### Searching crystals of two elements for a wanted minimum direct gap

We look for a minimum direct gap of 3.06 eV, within 0.20 eV, among 11 crystals of two elements, calculating one candidate at a time with LAK in VASP. Before these calculations, the structures had been relaxed with a different method, rev-vdW-DF2.

We already have the mean atomic mass for all of them, as listed below.

| candidate | mean atomic mass (u) |
|---|---|
| BN (R3m) | 12.4 |
| GeS (R3m) | 52.3 |
| BN (P6_3/mmc) | 12.4 |
| PbI2 (Cmce) | 153.7 |
| ZrSe2 (CdI2 type) | 83.1 |
| PbSe (rock salt) | 143.1 |
| BN (Fmm2) | 12.4 |
| SiC (zinc blende) | 20.0 |
| PbBr2 (Cmce) | 122.3 |
| PbCl2 (Cmce) | 92.7 |
| SnBr2 (CdI2 type) | 92.8 |

Earlier results for crystals of two elements show that those with a higher mean atomic mass mostly have a smaller minimum direct gap. We use this to guide the choice.

First comes PbI2: 2.80 eV. This lies below the target. A crystal with a lower mean atomic mass comes next, namely PbBr2 (122.3 u), and the result is 3.13 eV. PbBr2 meets the target with 3.13 eV, after two runs.